Selecting among crystals that contain copper by mean nearest-neighbour distance

Calculations with r2SCAN in VASP 6.6.1 determine the mean nearest-neighbour distance of 13 crystals that contain copper, one at a time, until one comes to 1.861 Å, within 0.030 Å.

Below, each candidate is listed with its known mean atomic mass.

```
candidate          mean atomic mass (u)
Al6CoCu (P-6m2)                    35.5
AlIn3Cu4O8 (P2/m)                  47.1
CuCrO2 (C2/m)                      36.9
Cu2GeO4 (I-42m)                    37.7
NiCuAg4Sn2 (Pm)                    98.9
CoCu (NiAs type)                   61.2
Mg3Cu3Sb4 (P-43m)                  75.1
VCu3O4 (I-42m)                     38.2
MgCu2 (I4_1/amd)                   50.5
GaCuSi2O6 (R3)                     28.5
Cu5Br4F (I4/mmm)                   65.6
NiCu (C2/m)                        61.1
CuPd2Sn (Heusler)                  98.8
```

For crystals that contain copper, earlier results link the mean atomic mass to the mean nearest-neighbour distance: where the mean atomic mass is higher, the mean nearest-neighbour distance is mostly larger. The choice of candidates follows this.

1. The search starts with Cu2GeO4, which gives 1.824 Å.
2. This is too low, so a crystal with a higher mean atomic mass is next: VCu3O4, at 38.2 u. It gives 1.863 Å.

This crystal satisfies the target, and no further candidates are needed.